For Al4CoPtRu2 (P4/mmm), we look for the thickness of a film with (110) faces that gives a density of states near the Fermi level of 0.64 states/eV per atom within 0.01 states/eV per atom. Each run is a calculation with r2SCAN in VASP 6.6.1. The geometries entering these calculations come from an earlier relaxation with PBEsol. Each run must use one of the following settings: 4.2, 6.3, 8.4 and 10.5 Å.

The first run, at 6.3 Å, gives 0.56 states/eV per atom. This is too low. Since a single run does not show in which direction to proceed, a second run is made at 10.5 Å. It gives 0.49 states/eV per atom.

The last step went in the wrong direction, so the next run is made on the other side, at 4.2 Å. It gives 0.63 states/eV per atom. The result falls within the tolerance, and the search stops after three runs.